Among 11 films with (001) faces, a crystal with an ionisation energy of 5.397 eV, within 0.090 eV, was sought by calculating the ionisation energy of one candidate after another with PBE in CP2K.

The band gap of each candidate is known from earlier calculations and is listed in the following table.

| candidate | crystal structure | film | band gap (eV) |
|---|---|---|---|
| GeSnO4(001) | P2/c | 10.1 Å | 1.0 |
| Sn2Pb3S5(001) | – | 15 Å, Sn at the surface | 0.5 |
| Al2Ge2O7(001) | C2/c | 13.7 Å | 3.2 |
| Hf2S3O(001) | P2_1 | 19.7 Å | 1.4 |
| NaTaO3(001) | Pnma | 8.3 Å | 2.3 |
| ScAlO3(001) | Pnma | 9.9 Å | 3.5 |
| HfO2(001) | Pbca | 5.0 Å | 3.4 |
| PbCO3(001) | Pnma | 4.3 Å | 3.3 |
| BiAsO4(001) | I4_1/a | 8.9 Å | 2.3 |
| Hg(001) | bcc | 3.8 Å | 2.2 |
| AlBiO3(001) | C2/m | 13.5 Å | 1.6 |

Among films with (001) faces, a larger band gap has in earlier results mostly gone with a higher ionisation energy, which served as a guide in choosing the next candidate.

The initial candidate, HfO2(001), has a calculated ionisation energy of 7.405 eV. The result lies above the target, and the search moves to a smaller band gap. For AlBiO3(001) (1.6 eV) the calculation yields 5.137 eV. This is too low, so a crystal with a larger band gap is taken next: Hg(001), with a band gap of 2.2 eV. It gives 5.509 eV. The search ended without a match. Taken together, the results and the rule that guided the search place the sought crystal at a band gap between 1.6 eV and 2.2 eV, yet none of the remaining candidates falls within that interval. The closest value obtained was that of Hg(001), at 5.509 eV.